Which of 9 films with (100) faces that contain fluorine has a surface energy of 0.67 J/m² within 0.01 J/m²? Candidates are calculated one after the other with SevenNet-l3i5 in SevenNet.

Values of mean nearest-neighbour distance for each candidate, from earlier calculations, are listed below.

| candidate | crystal structure | film | mean nearest-neighbour distance (Å) |
|---|---|---|---|
| CaCdF4(100) | C2/m | 12.5 Å | 2.36 |
| ZnPbPF(100) | P4/nmm | 7.9 Å | 2.34 |
| NaMgF3(100) | Pnma | 11.0 Å | 2.03 |
| Cd2SnF6(100) | I4/mmm | 4.0 Å | 2.22 |
| CrCuF4(100) | Cmmm | 10.1 Å | 1.99 |
| SrZnAsF(100) | P4/nmm | 8.1 Å | 2.47 |
| AlFeF5(100) | Immm | 5.4 Å | 1.83 |
| MgZnF4(100) | P-42_1m | 7.1 Å | 1.98 |
| BaClF(100) | P4/nmm | 6.5 Å | 2.77 |

Earlier results show that surface energies of films with (100) faces that contain fluorine mostly fall as their mean nearest-neighbour distances rise. The choice of candidates follows this.

Starting with CrCuF4(100), the result is 0.58 J/m².

Too low. Moving to a smaller mean nearest-neighbour distance, the next run is AlFeF5(100) (mean nearest-neighbour distance 1.83 Å), with a result of 0.68 J/m².

This crystal is the one sought, and the search ends.